The task is to find the biaxial strain in the (0001) plane at which the maximum atomic spin moment of VCrS4 (P-6m2) reaches 0.417 μB, within 0.010 μB. PBE+D3(BJ) calculations in VASP provide the answer. We can run calculations only at -1.5, -0.75, 0, +0.75 and +1.5 %.

We start at 0 % and obtain 0.541 μB. The value exceeds the target. A single run gives no direction, so we try -1.5 % next and get 0.412 μB. This lies within the tolerance around the target of 0.417 μB, so the search stops after two runs.